Task: among 17 crystals of four elements, find one whose Debye temperature is 439.11 K, within 20.00 K. Candidates are computed one after another. We use PET-OMat-S in UPET 0.3.1.

The mean nearest-neighbour distance of every candidate is known from earlier calculations. It is shown below.

| candidate | structure | mean nearest-neighbour distance (Å) |
|---|---|---|
| VWSi2Ge2 | Amm2 | 2.6248 |
| BaHfAl2O6 | P4/mmm | 2.0104 |
| Ti2Ta2Si3Ge | Pmm2 | 2.6027 |
| Ga4SbAsP2 | Cm | 2.4337 |
| Co2PdIrSi4 | Pm | 2.3198 |
| NaNbSO2 | P4/mmm | 2.2584 |
| VPdTe2S2 | P2/m | 2.4812 |
| SnPbTeS | P4/mmm | 3.1066 |
| Zn2CdCuO4 | P3m1 | 2.0216 |
| Mg4SnSe3S2 | R-3m | 2.7281 |
| MnCoNiPd | Pmmm | 2.5867 |
| NiAuSn6Bi2 | P2 | 2.7873 |
| HfTaNb2C4 | R3m | 2.2522 |
| Nb2CoCuSn2 | P3m1 | 2.6287 |
| BaTiFe2O6 | R3 | 2.0429 |
| NiMoSiGe | Pmm2 | 2.5470 |
| Ti3WSi2Ge2 | Pm | 2.6370 |

Earlier results for crystals of four elements show a pattern. Those with a larger mean nearest-neighbour distance mostly have a lower Debye temperature. This guides the choice. The first calculation is for BaHfAl2O6. It yields 596.78 K. The value is too high. We choose Co2PdIrSi4, whose mean nearest-neighbour distance is larger, at 2.3198 Å. It returns 438.69 K. This crystal is the one we were looking for. The search ends.